This search concerned the biaxial strain in the (10-10) plane needed for Hf (hcp) to reach a strain normal to the plane of -0.844 %, within 0.100 %. The strain normal to the plane was calculated with PBEsol, using GPAW. Runs could be performed only at -1.5, -0.75, +0.75 and +1.5 %.

The first value obtained, at -0.75 %, was 0.544 %.

The result up to this point had been too high. As a crystal that is stretched in a plane usually gets thinner across it, +0.75 % lay on the side that should correct this, and it gave -0.528 %.

A linear estimate from the last two runs put the target at about +1.19 %, so the next run was made at the nearest available setting, +1.5 %. It gave -1.073 %.

Although the target of -0.844 % fell between the results for the neighbouring settings +0.75 % and +1.5 %, both missed it by more than the tolerance. The best of them was +1.5 %, which gave -1.073 %. A linear estimate put the target at about +1.18 %.

The complete sequence of runs is summarised in the table that follows.

```
strain (%)  normal strain (%)
-0.75                   0.544
0.75                   -0.528
1.5                    -1.073
```